**Adjusting share of Mg replaced by Ca to reach a target lattice parameter c in MgC2 (P4_2/mnm)**

This entry records a search for the share of Mg replaced by Ca at which MgC2 (P4_2/mnm) has a lattice parameter c of 5.289 Å, to within 0.020 Å. All runs use HSE06 in VASP 6.6.1. The accessible settings are limited to 0, 37.5, 62.5, 87.5 and 100 %, and the answer is therefore confined to these values.

The first run, at 100 %, gave 5.349 Å. Because the first run was made at the extreme setting and its result was too high, the search can proceed in one direction only. The run at 62.5 % followed and gave 5.243 Å. According to a linear estimate based on the last two runs, the target lies at about 79 %. The nearest possible setting is 87.5 %, and it gave 5.301 Å. This result falls within the accepted tolerance around the target of 5.289 Å. No further setting was tested.